Point defects in crystals that contain bismuth: locating a target change in volume per atom

Given 15 point defects in crystals that contain bismuth, we look for one whose change in volume per atom equals -1.95 % within 0.20 %, calculating candidates one by one with PBE+D3(BJ) in VASP 6.6.1. From earlier calculations, the candidates have the following distance to the site's neighbours:

| candidate | crystal structure | defect | mean distance to neighbours (Å) |
|---|---|---|---|
| Bi3Se4 | R-3m | As-doped, cell of 28 atoms | 2.78 |
| YBiTe3 | R3m | 8.33% I, +0.8% biaxial strain in the (0001) plane | 3.36 |
| TaBiS4 | P-6m2 | Ge-doped, cell of 24 atoms | 2.45 |
| Bi4Se3 | R-3m | Br-doped, +0.8% biaxial strain in the (0001) plane, cell of 28 atoms | 3.19 |
| Bi2TeSe | P3m1 | 5.56% Sn | 3.15 |
| BiSb3Te5Se | R3m | As-doped, cell of 30 atoms | 2.76 |
| VBiS4 | P-6m2 | Pb-doped, cell of 24 atoms | 2.69 |
| Bi3TeSe2 | P-3m1 | 25% P | 2.76 |
| Bi2Te2Se | R-3m | 25% Sb, −1% biaxial strain in the (0001) plane | 3.12 |
| TaBiSe4 | P-6m2 | Mg-doped, −1.5% biaxial strain in the (0001) plane, cell of 24 atoms | 2.66 |
| Bi3Te2Se | P3m1 | Br-doped, cell of 36 atoms | 3.10 |
| MnBi2Te4 | R-3m | Pb-doped, cell of 28 atoms | 3.13 |
| Bi3Sb3Te5Se4 | Cm | I-doped, cell of 30 atoms | 3.31 |
| BiSb3Te6 | Cm | Sc-doped, cell of 30 atoms | 2.95 |
| Bi3SbTe6 | Cm | Zr-doped, cell of 30 atoms | 2.94 |

Earlier results for point defects in crystals that contain bismuth show that those with a larger distance to the site's neighbours mostly have a larger change in volume per atom. This guides the choice of the next candidate.

The first candidate is Sc-doped BiSb3Te6. Its change in volume per atom comes out as -0.41 %.

The result exceeds the target. We therefore choose As-doped BiSb3Te5Se, whose distance to the site's neighbours is smaller (2.76 Å), and obtain -1.94 %.

This is the required crystal. The search took two runs.